The question was which of 14 films with (11-20) faces had a surface energy of 1.39 J/m², within 0.06 J/m². We calculated the surface energy one candidate at a time, with PET-MAD-S 1.6 in UPET 0.3.1.

From earlier calculations we already had the mean nearest-neighbour distance of each candidate, listed below.

| candidate | crystal structure | film | mean nearest-neighbour distance (Å) |
|---|---|---|---|
| SrCdF4(11-20) | R-3m | 5.9 Å | 2.307 |
| CaZnO2(11-20) | R-3m | 8.0 Å | 2.135 |
| B2SbAs(11-20) | R3m | 3.5 Å | 2.018 |
| Y2ScGaN4(11-20) | R3m | 6.6 Å | 2.080 |
| PbSbAsO6(11-20) | P312 | 7.8 Å | 1.887 |
| AlInTeC(11-20) | R3m | 3.9 Å | 2.112 |
| HfTaNb2N4(11-20) | P3m1 | 6.0 Å | 2.103 |
| ZnHgSe2(11-20) | R3m | 8.3 Å | 2.468 |
| Cd2HgTeS2(11-20) | P3m1 | 6.4 Å | 2.550 |
| CsNaCl2(11-20) | R-3m | 11.1 Å | 2.904 |
| Zn5Se2S3(11-20) | R3m | 3.8 Å | 2.284 |
| BaPtSb(11-20) | P-6m2 | 6.9 Å | 2.882 |
| GaInN2(11-20) | P3m1 | 10.0 Å | 1.959 |
| PdSe(11-20) | NiAs type | 5.7 Å | 2.513 |

Among films with (11-20) faces, earlier results showed a larger mean nearest-neighbour distance mostly going with a lower surface energy, and that guided which candidate we picked.

Our first calculation was for ZnHgSe2(11-20) and gave a surface energy of 0.26 J/m². The value was too low. Next came GaInN2(11-20), a crystal with a smaller mean nearest-neighbour distance (1.959 Å), and it gave 1.39 J/m². That matched the target of 1.39 J/m², and the search ended after two runs.